Calculations with SevenNet-0 in SevenNet, carried out for one candidate at a time, are used to find which of 8 crystals of space group Imma has a volume per atom of 20.07 Å³ within 0.30 Å³. Already known for all candidates is the mean atomic mass, shown in the table below.

| candidate | mean atomic mass (u) |
|---|---|
| YMgIr | 102 |
| LiCuPt | 89 |
| Pb4SeS3 | 125 |
| HfVW | 138 |
| HfCrW | 138 |
| NbCoCu | 72 |
| ZnCdGeO4 | 45 |
| AlFe2O4 | 29 |

Among crystals of space group Imma, a higher mean atomic mass has in earlier results mostly gone together with a larger volume per atom, and the selection follows this relation.

The first candidate is LiCuPt, with a volume per atom of 15.37 Å³.

Since the result is too low, Pb4SeS3 is chosen next for its higher mean atomic mass (125 u). Its calculation yields 27.86 Å³.

By a linear estimate, the target corresponds to a mean atomic mass of about 103 u. YMgIr, whose mean atomic mass of 102 u is nearest among the remaining candidates, yields 20.15 Å³.

The result matches the target of 20.07 Å³ within the tolerance, so this is the crystal that was looked for.